## The pressure needed for a set band gap of YScAl2O6 (P2_1/c)

Runs with PBEsol in VASP are to find the pressure at which the band gap of YScAl2O6 (P2_1/c) is 3.460 eV, within 0.010 eV. Only 0, 2.5, 5 and 7.5 GPa are available as settings.

Start at 5 GPa, giving 3.389 eV. The result is too low. To find the direction, a run at 7.5 GPa follows: 3.466 eV. This is within tolerance, and the search ends after two runs. An interpolation between runs puts exactly 3.460 eV at about 7.31 GPa.